**A target transverse strain for Al2GaAs3 (P3m1) and the strain along [1-100] under uniaxial stress that yields it**

At which strain along [1-100] under uniaxial stress does the transverse strain of Al2GaAs3 (P3m1) reach 0.207 %, within 0.040 %? We answer this with calculations using LDA in GPAW. Settings in between cannot be run. The allowed settings are -1.6, -0.8, +0.8 and +1.6 %.

We begin with +0.8 %. This gives -0.201 %. The result so far is too low. We know that a crystal that is stretched in one direction usually shrinks across it. So the next run uses -1.6 %. It gives 0.416 %. By a straight line through the last two points, the target lies at about -0.79 %. We run at -0.8 %, the nearest setting. This gives 0.205 %. The tolerance is met. The search took three runs in total.

All runs just described are gathered in the table below. Read it from top to bottom to follow the order of the work.

```json
[
  {"strain (%)": 0.8, "transverse strain (%)": -0.201},
  {"strain (%)": -1.6, "transverse strain (%)": 0.416},
  {"strain (%)": -0.8, "transverse strain (%)": 0.205}
]
```